## Screening crystals of space group C2 that contain tin for a chosen minimum optical phonon frequency

Which of these 8 crystals of space group C2 that contain tin has a minimum optical phonon frequency of 78.80 cm⁻¹, within 2.00 cm⁻¹? We calculate the minimum optical phonon frequency one candidate at a time with MACE-MPA-0 in MACE 0.3.16.

For each candidate, the mean nearest-neighbour distance is already known from earlier calculations, as listed here.

```
candidate   mean nearest-neighbour distance (Å)
Sn3CO8                                   1.7807
Mg2SiSnAs4                               2.4886
AuSnAs                                   2.5949
CuAuSn6Bi2                               2.8416
CdGe2SnO7                                1.8349
SrAg4SnO4                                2.1490
MgSi2SnO7                                1.7162
SnC3O8                                   1.4209
```

Among crystals of space group C2 that contain tin, a larger mean nearest-neighbour distance has mostly gone with a lower minimum optical phonon frequency in earlier results. That guides which candidate we try. For SnC3O8, the first candidate, the minimum optical phonon frequency is 116.87 cm⁻¹. That is too high, so the next pick has a larger mean nearest-neighbour distance: SrAg4SnO4, at 2.1490 Å. It gives 40.57 cm⁻¹. Fit a straight line to the last two results and the target falls at a mean nearest-neighbour distance of roughly 1.7842 Å. We take Sn3CO8, with 1.7807 Å, and get 65.12 cm⁻¹. A linear estimate through the last two points suggests a mean nearest-neighbour distance near 1.5755 Å. MgSi2SnO7, with 1.7162 Å, is the nearest candidate left, and it gives 95.35 cm⁻¹. After four runs, the picture is this: the rule points to a mean nearest-neighbour distance somewhere from 1.7162 Å to 1.7807 Å, and we have no untried candidate inside that range. The nearest result came from Sn3CO8, with 65.12 cm⁻¹.